**The biaxial strain in the (0001) plane at which InAg2Sn (P3m1) reaches a desired in-plane stress**

We look for the biaxial strain in the (0001) plane that brings the in-plane stress of InAg2Sn (P3m1) to 1.11 GPa, within 0.10 GPa, using PBEsol calculations in the unnamed plane-wave code. Each candidate setting must come from this list: -1.6, -0.8, +0.8 and +1.6 %.

The search opens at −0.8 % with a result of −1.05 GPa. So far the result is too low, and physics points the way: more stretching needs more tensile stress. The search therefore tries +0.8 % and obtains 0.85 GPa. The change moved the result toward the target but not all the way. A run at +1.6 % gives 1.41 GPa. No setting meets the target. The neighbours +0.8 % and +1.6 % bracket 1.11 GPa, but both miss it by more than the tolerance allows. Of the two, +0.8 % comes closest with 0.85 GPa, and a straight line between them crosses the target near +1.17 %.